This search aims to identify, among 10 crystals of space group R3m that contain sulfur, one whose shear modulus equals 28.6 GPa within 0.7 GPa. The shear modulus of each candidate is computed individually with PET-MAD-S 1.6+D3(BJ) in UPET.

The table below lists the formation energy of each candidate, as obtained in earlier calculations.

| candidate | formation energy (eV/atom) |
|---|---|
| Cd3Hg2Se2S3 | -0.58 |
| CdHg4S5 | -0.38 |
| Zn2Cd2SeS3 | -0.88 |
| Cd7Se3S4 | -0.80 |
| MgZn4SeS4 | -1.11 |
| BeCdSeS | -0.87 |
| Zn2Cd3Te3S2 | -0.62 |
| Cd7Se2S5 | -0.82 |
| Mg5Se2S3 | -1.61 |
| ZnAlPS | -0.90 |

Earlier results for crystals of space group R3m that contain sulfur show that those with a higher formation energy mostly have a lower shear modulus. This guides the choice of candidates.

The first calculation concerns Cd7Se3S4. Its shear modulus comes out at 14.8 GPa. As the value is too low, a candidate with a lower formation energy is selected, namely MgZn4SeS4, with -1.11 eV/atom. Its result is 28.1 GPa. This satisfies the tolerance, so the crystal is the one sought. The search required two runs in total.